### Tuning the strain normal to the plane of GaCuSiO4 (Cc) by biaxial strain in the (001) plane

For GaCuSiO4 (Cc), we look for the biaxial strain in the (001) plane that gives a strain normal to the plane of -0.3 % within 0.1 %, using r2SCAN calculations in the unnamed plane-wave code. The setup permits runs at -1, -0.5, +0.5 and +1 %. No intermediate or further settings enter the calculation.

We begin with a run at -0.5 %. It gives 0.3 %. So far the value is too high. We know that a crystal that is stretched in a plane usually gets thinner across it. The next run therefore uses +1 % and returns -0.6 %.

A linear estimate from the last two runs places the target near +0.50 %. We run at +0.5 %, the closest setting available, and obtain -0.3 %. That meets the tolerance, so no further run is needed.